**Search over thickness of a film with (11-20) faces for a prescribed work function of VB2 (P6/mmm)**

This search determines the thickness of a film with (11-20) faces that brings the work function of VB2 (P6/mmm) to 5.365 eV, within 0.010 eV. Calculations use r2SCAN and are performed in VASP. Structures used in these calculations had been relaxed with PBE. Runs are available only at the following settings: 4.5, 6, 7.5 and 9 Å.

First run: setting 9 Å, result 5.206 eV. First run: boundary setting, value too low. Consequently only one direction is open. The next run, with 7.5 Å, returns 5.242 eV. The target has not yet been reached in the direction of the last step, so the setting is moved further, to 4.5 Å. Result: 5.411 eV. A setting between 4.5 Å and 7.5 Å is required, so the next run is at 6 Å. The value obtained is 5.367 eV. The search is terminated: the tolerance is satisfied after four runs.